Sought is the one among 13 elemental crystals whose maximum zone-centre phonon frequency without LO shift equals 673.22 cm⁻¹ within 20.00 cm⁻¹. Each candidate is calculated in turn with MACE-MPA-0 using MACE 0.3.16. Listed below is the volume per atom for each candidate, as found in earlier calculations.

```
candidate  structure  volume per atom (Å³)
Fe               hcp                 10.06
Ag               hcp                 18.02
C           P6_3/mmc                  5.76
Mn               hcp                 11.00
Sc               hcp                 24.32
Al               hcp                 16.46
Nb               hcp                 18.80
Er               hcp                 30.55
W                hcp                 16.62
Rh               hcp                 14.06
Si          I4_1/amd                 15.18
Cd               hcp                 23.00
Be               hcp                  7.76
```

In earlier results for elemental crystals, those with a larger volume per atom were mostly the ones with a lower maximum zone-centre phonon frequency without LO shift. This is used to pick the next candidate.

The search begins with Sc, which gives 224.09 cm⁻¹.

Too low. Moving to a smaller volume per atom, the next choice is Rh (14.06 Å³), which yields 222.33 cm⁻¹.

With Rh, the result moved away from the target, so factors other than the volume per atom play a part. The search goes on. Since the result is too low, the next candidate has a smaller volume per atom. C, with 5.76 Å³, gives 1232.60 cm⁻¹.

From a linear estimate through the last two results, the target lies near a volume per atom of 10.36 Å³. The closest remaining candidate is Fe, at 10.06 Å³, which gives 201.44 cm⁻¹.

Next is Be, with a volume per atom of 7.76 Å³, closest among the remaining candidates to the estimate of 8.09 Å³ from a straight line through the last two results. It gives 681.32 cm⁻¹.

With this crystal found, the search is complete after five runs.